### Searching crystals that contain lithium for a target elastic constant C13

We search 12 crystals that contain lithium for an elastic constant C13 of 74.61 GPa, within 3.00 GPa, calculating one candidate at a time with SevenNet-l3i5+D3(BJ) in SevenNet.

The candidates and their formation energies, as found in earlier calculations, are these:

| candidate | structure | formation energy (eV/atom) |
|---|---|---|
| Li3AgH4 | R-3m | −0.237 |
| Li2TaNbO6 | P4mm | −2.534 |
| NaLiTa2O6 | P4/mmm | −2.632 |
| LiCd5O3F5 | R3m | −1.767 |
| Li3AgBr4 | R-3m | −1.422 |
| Li8GeO6 | R-3 | −1.998 |
| Li3AgCl4 | R-3m | −1.589 |
| KLiNbSbO6 | R3 | −2.048 |
| LiGaSe2 | I-42d | −0.909 |
| LiAsO2 | R-3m | −1.222 |
| Na3LiS4 | P-3m1 | −0.963 |
| Li2TaOF5 | P3_1 | −3.126 |

Among crystals that contain lithium, a higher formation energy has mostly gone with a lower elastic constant C13 in earlier results, and the search uses this.

We begin with Li8GeO6. Its elastic constant C13 comes out as 51.48 GPa. Too low. The next candidate should have a lower formation energy, so we take NaLiTa2O6 (−2.632 eV/atom). Its result is 72.57 GPa. With a value this close to the target of 74.61 GPa, this crystal is the answer, found after two runs.